At which biaxial strain in the (0001) plane does the volume per atom of Al5InN6 (P31m) reach 10.72 Å³, within 0.04 Å³? We answer this with PBEsol+D3(BJ) calculations in VASP. Calculations are available only at -3, -1.5, 0, +1.5 and +3 %.

A first calculation at +1.5 % yields 11.20 Å³. With the value too high, the next step follows from physics: stretching a crystal usually gives it more volume. Hence 0 %, giving 10.98 Å³. A straight line through the last two runs reaches the target at about -1.8 %. The nearest available setting, -1.5 %, gives 10.75 Å³. With this result within tolerance, the search for 10.72 Å³ ends.